The aim was to find the share of W replaced by Mo at which the band gap of W2Se3S (single layer) reached 1.700 eV, within 0.007 eV. This was answered with r2SCAN calculations in GPAW. Only the settings 0, 25, 50, 75 and 100 % were available for the runs.

At 75 %, the first run gave 1.562 eV. The result fell short of the target, but a single run gave no direction. A second run at 100 % gave 1.561 eV. The wrong way: a run on the other side, at 50 %, gave 1.578 eV. The last step had gone the right way but not far enough, so the next run was made further on, at 25 %. It gave 1.629 eV. The step had helped but fell short, and a run further on at 0 % gave 1.702 eV. This was within the tolerance, and the search ended after five runs.

The following table lists the runs in the order they were made.

<table>
<tr><th>share replaced (%)</th><th>band gap (eV)</th></tr>
<tr><td>75</td><td>1.562</td></tr>
<tr><td>100</td><td>1.561</td></tr>
<tr><td>50</td><td>1.578</td></tr>
<tr><td>25</td><td>1.629</td></tr>
<tr><td>0</td><td>1.702</td></tr>
</table>